Problem: which of 15 films that contain gallium has a surface energy of 2.1 J/m², within 0.1 J/m²? The surface energy is calculated for one candidate at a time with PET-OMat-S+D3(BJ) in UPET 0.3.1. From earlier calculations we already have the mean nearest-neighbour distance for every candidate:

```json
[
  {"candidate": "GaN(110)", "crystal structure": "zinc blende", "film": "6.4 Å", "mean nearest-neighbour distance (Å)": 1.90},
  {"candidate": "SrAlGaSe4(101)", "crystal structure": "P4/nbm", "film": "4.8 Å", "mean nearest-neighbour distance (Å)": 2.50},
  {"candidate": "Al2Ga2InP5(11-20)", "crystal structure": "R3m", "film": "7.8 Å", "mean nearest-neighbour distance (Å)": 2.36},
  {"candidate": "AlGa3As2P2(010)", "crystal structure": "Cm", "film": "7.9 Å", "mean nearest-neighbour distance (Å)": 2.37},
  {"candidate": "Al2Ga3Sb5(11-20)", "crystal structure": "R3m", "film": "8.7 Å", "mean nearest-neighbour distance (Å)": 2.66},
  {"candidate": "AlGa2In3N6(10-10)", "crystal structure": "P31m", "film": "10.1 Å", "mean nearest-neighbour distance (Å)": 1.96},
  {"candidate": "Y2AlGaN4(010)", "crystal structure": "Cm", "film": "7.0 Å", "mean nearest-neighbour distance (Å)": 1.96},
  {"candidate": "Al2GaInS6(010)", "crystal structure": "Cm", "film": "5.5 Å", "mean nearest-neighbour distance (Å)": 2.26},
  {"candidate": "AlGaPN(11-20)", "crystal structure": "P3m1", "film": "7.0 Å", "mean nearest-neighbour distance (Å)": 1.97},
  {"candidate": "AlGa2In2P5(11-20)", "crystal structure": "R3m", "film": "4.0 Å", "mean nearest-neighbour distance (Å)": 2.37},
  {"candidate": "Ga2In3Sb2As3(11-20)", "crystal structure": "R3m", "film": "8.8 Å", "mean nearest-neighbour distance (Å)": 2.59},
  {"candidate": "GaIn2P3(100)", "crystal structure": "I-4m2", "film": "6.1 Å", "mean nearest-neighbour distance (Å)": 2.46},
  {"candidate": "AlGa4Sb5(11-20)", "crystal structure": "R3m", "film": "8.8 Å", "mean nearest-neighbour distance (Å)": 2.66},
  {"candidate": "Ti2GaPt2Sb(110)", "crystal structure": "I-42d", "film": "8.6 Å", "mean nearest-neighbour distance (Å)": 2.55},
  {"candidate": "Li3Al2GaO6(010)", "crystal structure": "C2/m", "film": "4.3 Å", "mean nearest-neighbour distance (Å)": 1.86}
]
```

Since earlier results for films that contain gallium show that a larger mean nearest-neighbour distance mostly comes with a lower surface energy, the mean nearest-neighbour distance serves as a guide.

We begin with Al2GaInS6(010) and obtain 0.5 J/m². As the value falls short of the target, the next candidate should have a smaller mean nearest-neighbour distance. This is Li3Al2GaO6(010), at 1.86 Å, which gives 2.5 J/m². Too high, then. Next is AlGaPN(11-20), whose mean nearest-neighbour distance of 1.97 Å is larger, and it yields 0.7 J/m². The last two results, joined by a straight line, point to a mean nearest-neighbour distance of about 1.88 Å. Nearest among those left is GaN(110) (1.90 Å), which yields 2.1 J/m². That result matches the target of 2.1 J/m², and the search stops after four runs.